## A search among crystals that contain aluminium for a chosen mean nearest-neighbour distance

Which of 15 crystals that contain aluminium has a mean nearest-neighbour distance of 1.988 Å, within 0.030 Å? We calculate the mean nearest-neighbour distance with MACE-MPA-0 in MACE 0.3.16, one candidate at a time.

For all candidates, the mean atomic mass is known in advance:

| candidate | structure | mean atomic mass (u) |
|---|---|---|
| TiAlN2 | P3m1 | 25.72 |
| LuAlO3 | C2/m | 49.99 |
| AlGaBSb3 | C222_1 | 78.80 |
| Al4GaSb5 | Imm2 | 78.65 |
| Al3Rh2Ir | P-3m1 | 79.83 |
| AlFe3 | Cu3Au type | 48.63 |
| Al6Sb3AsP2 | P31m | 55.34 |
| Al3GaO6 | Cm | 24.67 |
| Al5InAg6O12 | P-31m | 45.37 |
| BaTiAl2O6 | R-3 | 33.52 |
| Al2Ga3SbAs4 | R3m | 68.46 |
| Al2CoO4 | spinel | 25.27 |
| Al3Ni | Cmmm | 34.91 |
| Al4CuRh | C2/m | 45.73 |
| AlGaB2As4 | P-42m | 52.25 |

For crystals that contain aluminium, earlier results suggest that the mean nearest-neighbour distance is mostly larger where the mean atomic mass is higher. We use this as a guide.

Starting with Al3GaO6, we obtain 1.813 Å. The value is too low. BaTiAl2O6, whose mean atomic mass is higher at 33.52 u, comes next and gives 1.983 Å. This crystal meets the target within the tolerance, and no further candidates need to be checked.